For WO3 (P2_1/c), which strain along [010] under uniaxial stress gives a minimum direct gap of 1.765 eV within 0.008 eV? Calculations with PBE in Quantum ESPRESSO 7.5 decide. Structural relaxation was done separately, with PBEsol. Runs can be made only at -4.5, -3, -1.5 and 0 %.

Run 1 (0 %): 1.602 eV. The starting setting was at one end of the range, and it fell short. Hence only settings on the opposite side are left, and -3 % is tried next, giving 1.697 eV. Estimate (straight line, last two runs): -5.1 %. Available setting closest to it: -4.5 %, with 1.764 eV. This is within the tolerance, and the search ends.